Calculations with r2SCAN in VASP are used to identify which of 11 crystals that contain magnesium has an effective electron mass of 0.38 mₑ, within 0.01 mₑ. The candidates are treated one at a time.

The table below gives, for each candidate, the minimum direct gap from earlier calculations.

```
candidate    structure  minimum direct gap (eV)
Mg4Cl5F3         P-43m                     4.29
Mg4ZrSnO8        F-43m                     3.31
Mg4CdS5            R3m                     2.84
MgO           P4_2/mnm                     4.18
MgBeCd2Te4        P3m1                     1.74
MgCd4Se5         I-4m2                     1.37
MgZn3O4             Cm                     1.81
Mg2SeS           P-4m2                     3.48
MgGeAs2          I-42d                     1.19
Mg2Hg3Te4Se       Imm2                     0.51
MgCd3Se4          Amm2                     1.45
```

Among crystals that contain magnesium, a larger minimum direct gap has mostly gone with a larger effective electron mass in earlier results, and the search makes use of this.

A first calculation for Mg2SeS yields 0.27 mₑ.

With the value too low, Mg4Cl5F3 is chosen next for its larger minimum direct gap of 4.29 eV. Its result is 0.38 mₑ.

This crystal is the one looked for, and no further candidates need to be examined.